We look among 8 crystals that contain sulfur for one whose minimum direct gap equals 0.30 eV to within 0.03 eV. Each candidate in turn receives a PBEsol calculation in GPAW with local orbitals. Before these calculations, we relax the crystal structures with r2SCAN.

We know the mean atomic mass of all candidates in advance, as the table below shows.

```
candidate          mean atomic mass (u)
Mg2Zn2Se3S (Pm)                    56.0
ZnCu2GeS4 (I-42m)                  49.2
Pb3Se2S (P-3m1)                   135.3
Zn2Cd2Se3S (Pm)                    78.1
GeBi2Te2S2 (Cm)                   115.7
MgZnHgS3 (P3m1)                    64.4
CdS (wurtzite)                     72.2
Cd2SeS (Pmn2_1)                    84.0
```

The choice of the next candidate follows a trend seen in earlier results for crystals that contain sulfur: a higher mean atomic mass mostly comes with a smaller minimum direct gap.

We take CdS first and obtain a minimum direct gap of 1.04 eV.

Too high a value calls for a higher mean atomic mass. With 115.7 u, GeBi2Te2S2 fits, and its calculation yields 0.32 eV.

This crystal matches the target 0.30 eV and ends the search after two runs.